The question was which of 13 crystals of four elements had an effective hole mass of 0.696 mₑ, within 0.060 mₑ. The effective hole mass was calculated with r2SCAN+rVV10 in the unnamed code, one candidate at a time. The atomic positions and cells had been relaxed with PBE before the present calculations were made.

Values of the band gap, known for each candidate from earlier work, are given in the table below.

```
candidate    structure  band gap (eV)
ZrTi2Pb3O9        Cmm2           2.56
Zn4CdHg3Se8        R3m           0.32
SrAg4SnO4           C2           1.88
BaSrAg4O4           C2           1.85
SrCdAg4O4           C2           0.75
ZnSnBi2O6           Cm           2.19
Zn4Cd3HgSe8        R3m           0.79
ZrSnPb2O6         I4mm           2.75
ZrTiN2O             Cc           1.96
LaLuAl2O6        I-42m           4.33
LuScTa2O8           C2           4.29
Au2BiSbS4           Cc           1.46
Ga3In3B2N8          Cm           0.43
```

In choosing among the candidates, use was made of earlier results for crystals of four elements: those with a larger band gap had mostly shown a larger effective hole mass.

The first crystal calculated was ZrTi2Pb3O9. Its effective hole mass came out at 0.593 mₑ. This was too low, so a crystal with a larger band gap was taken next: LuScTa2O8, whose band gap was 4.29 eV. It gave 2.145 mₑ. A linear estimate from the last two results placed the target near a band gap of 2.67 eV. The closest remaining candidate was ZrSnPb2O6, with 2.75 eV, which gave 0.725 mₑ. This crystal matched the target, and the search was complete after three runs.